# A scan over the biaxial strain in the (001) plane to reach a wanted in-plane stress for Na7LiB4O10 (P1)

The question here is at which biaxial strain in the (001) plane the in-plane stress of Na7LiB4O10 (P1) reaches 0.568 GPa, within 0.080 GPa. We answer it with SevenNet-l3i5 calculations in SevenNet 0.13.0. Runs can be done at -2, -1, +1 and +2 %, but not at any setting in between or beyond.

The search begins at -2 %, with a result of -1.280 GPa.
The value we have is too low, and we know that more stretching needs more tensile stress. That points us to -1 %. This run gives -0.620 GPa.
A straight line through the last two runs reaches the target at about +0.8 %. The nearest available setting is +1 %, which gives 0.555 GPa.
That falls close enough to 0.568 GPa, and the search is done.